This entry records the search for the biaxial strain in the (0001) plane at which the volume per atom of Si5SnC6 (P3m1) reaches 11.88 Å³, within 0.02 Å³. Each run is a GFN1-xTB calculation performed in tblite. Calculations are available only at the following settings: 0, +0.75, +1.5 and +2.25 %.

Starting at +2.25 %, the value obtained is 12.02 Å³. So far the result is too high. It is known that stretching a crystal usually gives it more volume. The search therefore moves to +0.75 %, which yields 11.73 Å³. The straight line defined by the last two runs meets the target at approximately +1.53 %. The next run is therefore made at +1.5 %, the nearest available setting, giving 11.87 Å³. The deviation from the target is within the tolerance, and the search stops here.